**Which of the crystals that contain titanium has the wanted formation energy**

This search looks among 14 crystals that contain titanium for a formation energy of −3.060 eV/atom, within 0.100 eV/atom, calculating one candidate at a time with r2SCAN in the unnamed code. Below, the known mean atomic mass is given for each candidate.

```
candidate      structure  mean atomic mass (u)
TiWGe4            P4/mmm                  87.0
HfTi2Ta3N6          Pmm2                  75.1
Zr2Hf4TiIrSi8         Pm                  85.1
HfTi3N4             C2/m                  47.3
ZrTiCo2As2         P-4m2                  67.8
TiNbN2               R3m                  42.2
TiAlNiCu           F-43m                  49.3
MgTi2O5             Cmcm                  25.0
Ti3Cd2Ni3Si         Amm2                  63.6
CaTi2PbSeO5         Amm2                  50.2
TiSiO4               R3m                  23.3
TiW                 Cmmm                 115.9
ZrHf2Ti4SnO16         C2                  42.3
Ti2Ta               Cmcm                  92.2
```

In earlier results for crystals that contain titanium, crystals with a higher mean atomic mass mostly show a higher formation energy, and the candidates are chosen accordingly.

For the first candidate, ZrTiCo2As2, the result is −0.874 eV/atom.

Too high. Next comes TiSiO4, whose mean atomic mass is lower at 23.3 u, and it gives −3.081 eV/atom.

This is within the tolerance of the target, so this crystal is the one sought.